Which biaxial strain in the (10-10) plane gives Al5InSb6 (P31m) a mean nearest-neighbour distance of 2.7182 Å, within 0.0030 Å? Runs with PBE in VASP settle it. No setting other than -2.4, -1.2, 0, +1.2 and +2.4 % can be run.

Starting point: 0 %, giving 2.7081 Å. The value so far is too low. Since stretching a crystal usually moves its atoms apart, the next setting is +1.2 %, which gives 2.7181 Å. The result is close enough to 2.7182 Å, and the search ends here.